Adjusting biaxial strain in the (001) plane to reach a specified volume per atom in ScMnNi2P2 (Pmn2_1)

Which biaxial strain in the (001) plane gives ScMnNi2P2 (Pmn2_1) a volume per atom of 12.99 Å³, to within 0.02 Å³? This is determined by calculations with SevenNet-0 in SevenNet 0.13.0. Runs are possible at 0, +1, +2 and +3 % only.

The first run, at +1 %, gives 12.88 Å³. The result so far is too low, and stretching a crystal usually gives it more volume. This points to +2 %. Result: 12.99 Å³. That meets the target of 12.99 Å³. Search complete.